Screening crystals with the half-Heusler structure for a target lattice parameter a

Out of 10 crystals with the half-Heusler structure, I wanted one whose lattice parameter a came to 6.12 Å within 0.02 Å. I ran PBEsol calculations in ABINIT, one candidate after another.

The table below gives the known mean atomic mass of each candidate.

| candidate | mean atomic mass (u) |
|---|---|
| LiAgSe | 64.59 |
| InNiSb | 98.42 |
| LiAgS | 48.96 |
| LuAuSn | 163.55 |
| InNiSn | 97.41 |
| LiAlGe | 35.52 |
| RuWSi | 104.33 |
| LuNiBi | 147.55 |
| CoPtSi | 94.03 |
| TiAlCu | 46.13 |

For crystals with the half-Heusler structure, a higher mean atomic mass had mostly gone with a larger lattice parameter a in earlier results. I chose candidates with that in mind.

The first candidate was LiAgS, and its lattice parameter a came out as 5.90 Å. Since the value was too low, I went for LiAgSe, with a higher mean atomic mass of 64.59 u. It came out at 6.12 Å. The result was within the tolerance, so the search among the crystals ended here after two runs.